Calculations with vdW-DF-C09 in SIESTA were performed for one candidate at a time, in order to identify among 11 crystals of space group R3m one whose density of states near the Fermi level is 0.802 states/eV per atom, within 0.020 states/eV per atom. Before the present calculations, all structures had been relaxed using PBEsol. Known values of mean atomic mass for the candidates are given in the table.

| candidate | mean atomic mass (u) |
|---|---|
| ScFeO3 | 29.8 |
| HfVSiC | 67.4 |
| CdSnP2 | 73.3 |
| Al2NiAg | 55.1 |
| MgCdCu2O4 | 41.0 |
| TiVSiC | 34.7 |
| Ru4GeC3 | 64.1 |
| BiFeO3 | 62.6 |
| MgCdCo2O4 | 39.8 |
| GaInSbN | 80.1 |
| Ge3Sn | 84.1 |

For crystals of space group R3m, earlier results indicate that the density of states near the Fermi level is mostly lower where the mean atomic mass is higher. This was taken into account when the candidates were chosen. The calculation for HfVSiC, taken first, gave 0.689 states/eV per atom. This result is too low, so a candidate with a lower mean atomic mass was taken next: BiFeO3, with a mean atomic mass of 62.6 u. It gave 0.549 states/eV per atom. Against the rule of thumb, BiFeO3 led away from the target. The mean atomic mass is thus not the sole factor, and further candidates were considered. A crystal with a lower mean atomic mass was needed after this low value, and MgCdCu2O4, at 41.0 u, was calculated, giving 0.713 states/eV per atom. A crystal with a lower mean atomic mass was needed after this low value, and TiVSiC, at 34.7 u, was calculated, giving 0.795 states/eV per atom. The search was accordingly concluded, this crystal being the one that was looked for.